Here the search runs over crystals, not settings: 13 single layers, each calculated in turn with r2SCAN in GPAW, until one has an electron affinity of 4.7 eV within 0.1 eV.

Here is the band gap of each candidate, as found in earlier calculations.

| candidate | band gap (eV) |
|---|---|
| Pb4Se3S | 1.7 |
| InF | 2.1 |
| NaSbBr4 | 2.2 |
| Zr2HfTiS8 | 1.1 |
| AlP | 2.8 |
| HfPtS4 | 1.2 |
| ZrS3 | 1.6 |
| Hf4TeS7 | 1.1 |
| GaTeCl | 2.7 |
| Hg3SiPb2Cl18 | 1.7 |
| InCl3 | 4.6 |
| Ga8Se5S3 | 2.6 |
| AuBr | 2.3 |

Earlier results show a rule for single layers: if the band gap is larger, the electron affinity is mostly smaller. The choice follows this rule.

1. Candidate one is AlP, and its electron affinity is 2.7 eV.
2. The result is below the target, so we move to a smaller band gap. The crystal Zr2HfTiS8, at 1.1 eV, gives 5.5 eV.
3. A linear estimate from the last two results points to a band gap near 1.6 eV. The closest remaining candidate is ZrS3, at 1.6 eV, which gives 4.8 eV.

So this is the crystal we wanted, found after three runs.